We want the biaxial strain in the (010) plane that brings the maximum zone-centre phonon frequency without LO shift of ZnHg2Te3 (Imm2) to 180.88 cm⁻¹, with a tolerance of 0.40 cm⁻¹. To find it, we run calculations with LDA in VASP at several settings. The available settings are limited to -0.75, 0, +0.75 and +1.5 %.

The first run, at 0 %, gives 183.73 cm⁻¹.
That is too high. From one run we cannot tell which way to go, so we try +1.5 % next. It gives 177.85 cm⁻¹.
Drawing a straight line through the last two points, we expect the target near +0.73 %. We run the closest setting, +0.75 %, and get 180.96 cm⁻¹.
That is within the tolerance of the target, so no further runs are needed.